The maximum atomic spin moment of GdSb (rock salt) is to reach 7.237 μB within 0.030 μB. The share of Sb replaced by Mg needed is found by calculations with r2SCAN in the unnamed code. Runs are possible only at 0, 6.25, 12.5 and 25 %.

Run 1 at 6.25 %: 7.131 μB. The result is too low, but a single run does not give the direction. At 25 %: 7.342 μB. A straight line through the last two results points to about 15.7 %. The nearest setting, 12.5 %, gives 7.176 μB. Neither 12.5 % nor 25 %, the two settings whose results enclose 7.237 μB, is within tolerance. 12.5 % is closer, giving 7.176 μB. A straight line between them places the target at approximately 17.1 %.